We look for a crystal among 11 crystals of space group P-4m2 that contain phosphorus whose maximum zone-centre phonon frequency without LO shift is 344 cm⁻¹, to within 10 cm⁻¹. Candidates are calculated one by one with r2SCAN in the unnamed code. Earlier calculations provide the bulk modulus for all candidates. They are collected here.

| candidate | bulk modulus (GPa) |
|---|---|
| Al2PN | 129.8 |
| Al3CuP2Se2 | 81.0 |
| In2PN | 94.0 |
| GaBP2 | 118.5 |
| GaInP2 | 76.7 |
| In2SbP | 53.5 |
| B2PN | 231.1 |
| GaAlP2 | 89.2 |
| AlInP2 | 79.1 |
| AlBP2 | 117.0 |
| InBP2 | 100.7 |

The choice is guided by what earlier results show for crystals of space group P-4m2 that contain phosphorus: where the bulk modulus is higher, the maximum zone-centre phonon frequency without LO shift is mostly higher as well.

1. First we calculate GaBP2, which gives 682 cm⁻¹.
2. The result lies above the target, so the search moves to a lower bulk modulus. In2SbP, at 53.5 GPa, gives 280 cm⁻¹.
3. Drawing a straight line through the last two results, we expect the target near a bulk modulus of 63.8 GPa. GaInP2, with 76.7 GPa, is the nearest remaining candidate and gives 345 cm⁻¹.

The target of 344 cm⁻¹ is met by GaInP2, at 345 cm⁻¹, after three runs.